For Al2GaInO6 (R3), we search for the biaxial strain in the (0001) plane that gives a band gap of 2.796 eV, within 0.020 eV, using PBE as implemented in VASP 6.6.1. We compute this quantity only at -1, 0, +1 and +2 %.

At 0 %, the calculation yields 2.947 eV. The value exceeds the target. Since one run does not reveal the direction, we calculate a second point at +1 % and obtain 2.782 eV. This result lies within the tolerance, and the search ends. Between the runs, an interpolation gives exactly 2.796 eV at roughly +0.92 %.